Screening films with (010) faces that contain tellurium for a specified minimum direct gap

The aim here is to identify, among 9 films with (010) faces that contain tellurium, a crystal whose minimum direct gap equals 0.921 eV within 0.060 eV. Candidates are calculated one after another with r2SCAN in VASP 6.6.1. Earlier calculations provide the mean nearest-neighbour distance for every candidate, as given in the following table.

| candidate | crystal structure | film | mean nearest-neighbour distance (Å) |
|---|---|---|---|
| GeSnSb2Te5(010) | Cm | 6.2 Å | 2.78 |
| GaInTeS2(010) | Imm2 | 7.5 Å | 2.43 |
| Zn2CdHg3Te6(010) | Cm | 13.4 Å | 2.70 |
| ZnInAgTe3(010) | Cm | 8.9 Å | 2.67 |
| Zn5HgTe6(010) | Cm | 19.5 Å | 2.64 |
| Cd3Te2Se(010) | Imm2 | 20.2 Å | 2.71 |
| GeSnTe2(010) | Cm | 10.7 Å | 2.80 |
| Mg3ZnCd2Te6(010) | Cm | 13.6 Å | 2.72 |
| Zn5Te4Se(010) | Cm | 4.2 Å | 2.50 |

Previous results for films with (010) faces that contain tellurium indicate that the minimum direct gap is mostly smaller where the mean nearest-neighbour distance is larger. This relation informs the selection.

Zn2CdHg3Te6(010) is calculated first and gives 1.270 eV.

Since the value exceeds the target, the next candidate should have a larger mean nearest-neighbour distance. The choice falls on GeSnSb2Te5(010) (2.78 Å), which gives 0.996 eV.

A straight line through the last two results places the target at a mean nearest-neighbour distance of about 2.80 Å. Of the remaining candidates, GeSnTe2(010) comes closest, with 2.80 Å, and gives 0.797 eV.

The search concluded without a result after three runs. Taken together with the guiding criterion, the computed values indicate a mean nearest-neighbour distance between 2.78 Å and 2.80 Å for the sought crystal, but no untried candidate lies within that range. Of the crystals studied, GeSnSb2Te5(010) came nearest, with 0.996 eV.